Which of 12 crystals of four elements had an effective electron mass of 0.52 mₑ, within 0.03 mₑ? To find out, we calculated the effective electron mass of one candidate at a time, using PBEsol in CP2K.

We began by looking up the minimum direct gap of each candidate, which earlier calculations had already provided. These values are collected here.

```
candidate,minimum direct gap (eV)
Cd2Pb3Te2S3 (R3m),0.76
ScGaCu2O4 (P-3m1),1.40
SrBPF10 (P-62m),7.16
Sr2TiPbO6 (I4/m),1.64
HfSi2GeO8 (I-4m2),1.51
Zr2HfGeO8 (Amm2),2.52
La2SnPbO6 (R-3),2.86
K2TlBiCl6 (Fm-3m),1.68
Sr2ZrPbO6 (P4/mmm),1.33
BaSrTi2O6 (P4/mmm),2.01
Sc2AlGaO6 (P-6m2),3.29
Ba2TaGaO6 (Fm-3m),4.01
```

We used a trend seen in earlier results for crystals of four elements: those with a larger minimum direct gap mostly had a larger effective electron mass. This guided which candidate we picked.

As the first candidate we took SrBPF10. The result was 0.69 mₑ. Since the value was too high, the next candidate needed a smaller minimum direct gap. We took Ba2TaGaO6 (4.01 eV), which gave 1.10 mₑ. Here the rule of thumb failed: the result for Ba2TaGaO6 was further from the target than before. Other things besides the minimum direct gap played a part, so we went on. We were above the target. Following the rule of thumb, we tried Cd2Pb3Te2S3, whose minimum direct gap of 0.76 eV is smaller. The result was 0.20 mₑ. We drew a straight line through the last two results. It reached the target at a minimum direct gap of about 1.92 eV, so we took BaSrTi2O6, the closest remaining candidate at 2.01 eV. It gave 0.53 mₑ. Since this matched the target of 0.52 mₑ closely enough, we had found the crystal we wanted.